**Which of the crystals of space group Cm has the wanted effective electron mass**

The task: find, among 14 crystals of space group Cm, a crystal whose effective electron mass equals 0.461 mₑ to within 0.040 mₑ. PBEsol calculations in the unnamed plane-wave code handle one candidate at a time. The table below lists the band gap for each candidate, taken from earlier calculations.

| candidate | band gap (eV) |
|---|---|
| Cd10Se9S | 0.5 |
| CuAg2Se3C3N3 | 1.6 |
| GdAl2GaO6 | 2.7 |
| Ga6SbAsP4 | 0.7 |
| Y2ScAlN4 | 0.5 |
| In5BP6 | 0.6 |
| LuYO3 | 3.8 |
| Y2ScGaN4 | 0.7 |
| Y2ScBN4 | 1.7 |
| Cs2LiGaH5F | 1.7 |
| Cs4P2S5 | 2.1 |
| Y2ScInN4 | 0.9 |
| ScIn2BN4 | 0.7 |
| CaInAgSe3 | 0.4 |

Earlier results for crystals of space group Cm show that those with a larger band gap mostly have a larger effective electron mass. We use this to guide the choice.

1. The search begins with ScIn2BN4 and obtains 0.164 mₑ.
2. Since the value is too low, we choose CuAg2Se3C3N3, with a larger band gap of 1.6 eV, and obtain 0.443 mₑ.

This meets the target 0.461 mₑ, so this crystal is the one we look for. The search ends after two runs.